**Tuning the volume per atom of GeC (zinc blende) by varying the strain along [111] under uniaxial stress**

The task is to find the strain along [111] under uniaxial stress at which GeC (zinc blende) has a volume per atom of 12.497 Å³, within 0.020 Å³. The calculations are carried out with PBE in Quantum ESPRESSO 7.5. The runs are restricted to 0, +1.2, +2.4 and +3.6 %, and no other settings can be used.

A first run at +2.4 % yields 12.451 Å³. The current value is too low, and stretching a crystal usually gives it more volume. This points towards +3.6 %, where the result is 12.575 Å³. No available setting meets the target. The results for the neighbouring settings +2.4 % and +3.6 % bracket 12.497 Å³, yet both lie outside the tolerance. The best we can do is +2.4 %, which gives 12.451 Å³, and linear interpolation puts the target at roughly +2.8 %.